Finding the biaxial strain in the (11-20) plane at which Ti4AlInN2 (P-6m2) reaches a chosen density

The aim here is to find the biaxial strain in the (11-20) plane at which the density of Ti4AlInN2 (P-6m2) reaches 5.773 g/cm³, within 0.020 g/cm³. This is done with calculations using PET-OMAD-S in UPET. It should be kept in mind that runs are possible only at -2.4, -1.2, 0, +1.2 and +2.4 %.

The first run, at 0 %, gives 5.581 g/cm³.
Because stretching a crystal usually lowers its density, and the value at this point is too low, it makes sense to move to −1.2 %. This run gave 5.674 g/cm³.
A straight line through the last two runs reaches the target at about −2.5 %. The nearest setting available is −2.4 %, which gives 5.764 g/cm³.
This meets the target of 5.773 g/cm³ within the tolerance, and the search ends.